The aim was to find the pressure for which the lattice parameter c of Ti2Fe4SnC (P4/mmm) equals 5.82 Å to within 0.01 Å. To this end, PET-OMat-S calculations were run with UPET 0.3.1. Only the settings 0, 4, 8 and 12 GPa can be used for the runs.

Initially, 0 GPa was used, and 5.90 Å was obtained. So far the result is too high. It is known that pressure usually shortens the lattice parameters. Accordingly, 8 GPa is chosen as the next setting, and 5.82 Å is obtained. The target of 5.82 Å is thus met within the tolerance, and the search is ended after two runs.